For CoCuAu2 (C2/m), the goal is a lattice parameter a of 8.638 Å within 0.008 Å, and PBEsol calculations in GPAW 26.7.0 are used to find the pressure that achieves it. Only the settings 0, 3, 6 and 12 GPa were available for the calculations, and any answer must be drawn from them.

We begin at 0 GPa, which yields 8.678 Å. The value so far was too high. Because pressure usually shortens the lattice parameters, the next run used 3 GPa, which gave 8.633 Å. The value is therefore acceptable, and the search concludes after two runs in total.